Calculations with SCAN in VASP were used to determine the thickness of a hydrogen-capped film with (10-10) faces for which SiGe (wurtzite) reaches an electron affinity of 3.604 eV, within 0.008 eV. Before the calculations, the structures were relaxed with a different method, PBEsol. The available runs are restricted to 6.8, 10.2, 13.6 and 16.9 Å, and intermediate settings were not computed.

The first run, at 6.8 Å, gives 3.466 eV. With the first run at an extreme setting giving too low a value, there was only one way to go, and 13.6 Å was run next, giving 3.603 eV. The result falls within the tolerance, so no further runs are needed. In total the search took two runs.